Which of 11 films that contain arsenic reaches an electron affinity of 3.692 eV within 0.040 eV? I address this with r2SCAN calculations in VASP, one candidate after another. For the crystal structures, I relied on a prior relaxation performed with PBEsol. The table gives the band gap of every candidate, as obtained in earlier calculations.

| candidate | crystal structure | film | band gap (eV) |
|---|---|---|---|
| B6As(10-11) | R-3m | 9.7 Å | 0.32 |
| AlBAsN(010) | Cm | 5.3 Å | 1.70 |
| AlAs(11-20) | wurtzite | 10.0 Å | 1.90 |
| AlGa2AsP2(010) | Cm | 7.8 Å | 1.45 |
| BaRu2As2(101) | I4/mmm | 3.9 Å | 0.16 |
| SrCd2SbAs(11-20) | – | 9 Å, As at the surface | 0.86 |
| Al5AsP2N2(11-20) | R3m | 7.1 Å | 1.67 |
| Rh4SbAs3Te4(001) | – | 12 Å, Sb at the surface | 0.31 |
| Al2GaAs3(100) | I-4m2 | 4.0 Å | 2.08 |
| AlGa4As5(100) | I-4 | 9.0 Å | 1.01 |
| AlGa3As2P2(010) | Cm | 7.9 Å | 1.40 |

For films that contain arsenic, earlier results indicate that the electron affinity is mostly smaller where the band gap is larger. This guides my choice. A first calculation for Rh4SbAs3Te4(001) yields 4.610 eV. Too high. A crystal with a larger band gap comes next, namely AlGa3As2P2(010) at 1.40 eV, which gives 4.107 eV. With the result above the target, I move to AlAs(11-20), whose band gap of 1.90 eV is larger. The calculation gives 3.834 eV. The value lies above the target, so I select Al2GaAs3(100), with a larger band gap of 2.08 eV. I find 3.677 eV. The value agrees with 3.692 eV within the tolerance, so this crystal is the answer to the search.